What strain along [11-20] under uniaxial stress puts the uniaxial stress of SiGe (wurtzite) at -3.7 GPa? Within 0.4 GPa is good enough. We try settings one by one with PBEsol in GPAW 26.7.0. We can't pick any setting we like. We can run at -2.4, -1.2, +1.2 and +2.4 %, and only there.

At -1.2 %, the result is -1.9 GPa. That's our starting point.

Our value is too high. Because more stretching needs more tensile stress, the next step is -2.4 %. It gives -3.8 GPa.

That is within the tolerance. We stop here.